### Worked example: which biaxial strain in its plane yields the wanted effective electron mass for Zr2Hf2Se3S5 (single layer)

The task is to find the biaxial strain in its plane that brings the effective electron mass of Zr2Hf2Se3S5 (single layer) to 0.36 mₑ, within 0.01 mₑ. Each run is a calculation with PBE in CP2K 2026.2. Runs are possible only at the settings -1.5, 0, +1.5 and +3 %.

Step 1: run at 0 %. The value is 0.41 mₑ.
The value exceeds the target. We do not yet know the direction of change, so a second run is made at +3 %. The result is 0.49 mₑ.
From the last two points, a straight line predicts the target at roughly -1.9 %. We choose -1.5 %, which is closest. The result is 0.36 mₑ.
The result agrees with the target 0.36 mₑ within the tolerance. We stop after three runs.